Tuning the strain along [001] under uniaxial stress to reach a chosen minimum direct gap for BaTiO3 (P4mm)

For BaTiO3 (P4mm), the question was which strain along [001] under uniaxial stress would bring the minimum direct gap to 2.45 eV, within 0.01 eV. Runs with PBE in GPAW were made to settle it. The available settings were -1.2, 0, +1.2 and +2.4 %, and no calculations were made between or beyond them.

A first run was made at +1.2 %. It gave 2.42 eV. As the first value was too low and its trend unknown, a second run was made at +2.4 %, which gave 2.46 eV. This fell within the tolerance, so the search was complete after two runs.